## Searching among crystals of space group R3m for a given effective hole mass

Our task is to find, among 8 crystals of space group R3m, a crystal whose effective hole mass equals 0.242 mₑ within 0.005 mₑ. Calculations with PBE+D4 in CP2K are carried out for one candidate at a time. The structures on which these results rest had been relaxed with PBEsol beforehand.

Earlier work has established the minimum direct gap of all candidates. The values are as follows.

```
candidate,minimum direct gap (eV)
Al2Ga3As5,0.88
Al2Ga3Sb5,0.42
Al2Ga3P5,1.86
ZnSe,1.33
Zn5SeS4,1.63
MgCd4Te2Se3,0.39
AlGa3As3P,0.95
AlIn3P4,1.06
```

Among crystals of space group R3m, a larger minimum direct gap has mostly gone together with a larger effective hole mass in earlier results. We use this tendency to choose among the candidates. The first calculation, for Al2Ga3P5, yields an effective hole mass of 0.264 mₑ. The value lies above the target, which points to a crystal with a smaller minimum direct gap. For ZnSe, with 1.33 eV, the result is 0.244 mₑ. The value is within the tolerance of the target, and this crystal is the one sought.